For ZrHfSnS6 (P3m1), the mean nearest-neighbour distance depends on biaxial strain in the (0001) plane. Which value gives 2.5392 Å, within 0.0020 Å? PBE+D3(BJ) calculations in VASP decide. The choice of settings is fixed. Calculations can be done at -2, -1, 0, +1 and +2 %, and at no other values.

We start at 0 %. The result is 2.5572 Å. Here the result is too high. It is known that stretching a crystal usually moves its atoms apart. Following this, we try -1 %. It yields 2.5488 Å. Draw a straight line through the last two results. It hits the target at about -2.1 %. We run the nearest setting, -2 %, and get 2.5406 Å. Close enough. The target of 2.5392 Å is reached, and the search ends after three runs.

All runs so far appear in the next table. They are given in the order in which they were made.

<table>
<tr><th>strain (%)</th><th>mean nearest-neighbour distance (Å)</th></tr>
<tr><td>0</td><td>2.5572</td></tr>
<tr><td>-1</td><td>2.5488</td></tr>
<tr><td>-2</td><td>2.5406</td></tr>
</table>